This study addressed the biaxial strain in the (0001) plane required for an in-plane stress of 1.58 GPa in MnSe (NiAs type), within 0.20 GPa. The in-plane stress was calculated with PBE using GPAW 26.7.0. Only the settings -2, -1, +1 and +2 % were available for the calculations.

The first run, at +1 %, gave 1.08 GPa.

The result was too low, so the next setting was taken on the side indicated by the relation that more stretching needs more tensile stress. +2 % was then calculated, giving 2.12 GPa.

No available setting met the target. The target of 1.58 GPa lay between the results for +1 % and +2 %, which are neighbouring settings, but neither result fell within the tolerance. The closest was +1 %, with 1.08 GPa. Linear interpolation between the two results placed the target at about +1.5 %.